ZrV2H4 (I4_1/a): the biaxial strain in the (110) plane that gives the wanted mean nearest-neighbour distance

The biaxial strain in the (110) plane at which the mean nearest-neighbour distance of ZrV2H4 (I4_1/a) reaches 1.8520 Å, within 0.0010 Å, is sought by calculations with PBE in GPAW. Calculations are available for 0, +1.2, +2.4 and +3.6 % only.

A first run at 0 % gives 1.8361 Å. It is known that stretching a crystal usually moves its atoms apart. As the current value is too low, +1.2 % is run next and gives 1.8441 Å.

The target is estimated at about +2.4 % by a straight line through the last two points. A run at +2.4 %, the nearest available setting, gives 1.8516 Å. With this, the tolerance is satisfied. In total, three runs were made.